## SnSe (Pnma): the strain along [100] under uniaxial stress that gives a chosen volume per atom

For SnSe (Pnma), the strain along [100] under uniaxial stress is sought at which the volume per atom equals 29.01 Å³ to within 0.03 Å³. The runs use rVV10 in the unnamed code. Calculations can be done at -1.6, -0.8, 0, +0.8 and +1.6 % and at no other setting.

At 0 %, the first run gives 28.85 Å³.

It is known that stretching a crystal usually gives it more volume. With the current value too low, the search continues at +1.6 %, which yields 29.15 Å³.

A linear estimate from the last two runs puts the target at about +0.85 %. The nearest available setting, +0.8 %, gives 29.00 Å³.

This is within the tolerance, and the search ends.